For In2SeS (P-6m2), the aim is to find the biaxial strain in the (0001) plane at which the effective hole mass becomes 0.31 mₑ, within 0.01 mₑ. This was done with r2SCAN+D3(BJ), using GPAW 26.7.0. Keep in mind that we can run it at -1, 0, +1 and +2 %, and at no other setting.

The first run was at +2 %, with a result of 0.21 mₑ.

The first run was at one end of the available settings, and its result came out too low. That leaves only the settings on one side, so the next run used 0 %, which gives 0.28 mₑ.

Drawing a straight line through the last two results puts the target at roughly -0.9 %. The closest setting I could use was -1 %, and it gave 0.31 mₑ.

This result is close enough to 0.31 mₑ, so no further runs are needed. The search took three runs in total.